Adjusting pressure to reach a chosen lattice parameter a in ZrC (rock salt)

The aim of this search is to find the pressure at which the lattice parameter a of ZrC (rock salt) reaches 4.694 Å, within 0.005 Å. Each setting is checked by a calculation with PBE in CP2K. Calculations are limited to a fixed set of settings, namely 0, 4, 8, 12 and 16 GPa.

The first run, at 0 GPa, gives 4.724 Å. The latest result is too high. The next setting is taken from the side indicated by the fact that pressure usually shortens the lattice parameters, so the search proceeds to 4 GPa, where the value is 4.696 Å. The result is within the tolerance, so the workflow accepts it and stops the search.